This entry records a search over biaxial strain in the (010) plane for Sc2AlIn3N6 (P1). The target is a minimum direct gap of 1.59 eV, within 0.01 eV, and each run is a PBE calculation in Quantum ESPRESSO 7.5. The available runs cover -1.5, -0.75, 0, +0.75 and +1.5 % and nothing in between.

The run at 0 % comes out at 1.66 eV. That is too high, and one run does not tell me which way to go, so I try +1.5 % next. It gives 1.59 eV. That is within the tolerance, so I ended the search here after two runs.